The aim here is to find the biaxial strain in the (0001) plane at which Ga2PN (P3m1) has a volume per atom of 15.25 Å³, to within 0.04 Å³. The runs were done with PET-OMAD-S in UPET 0.3.1. Bear in mind that we can only look at -1, 0, +1 and +2 %, since those are the settings for which runs can be done here.

The search begins at 0 %, which gives 15.49 Å³. The value so far is too high. Since stretching a crystal usually gives it more volume, the next setting to try is -1 %, which gives 15.26 Å³. That meets the target within the tolerance, which ends the search after two runs.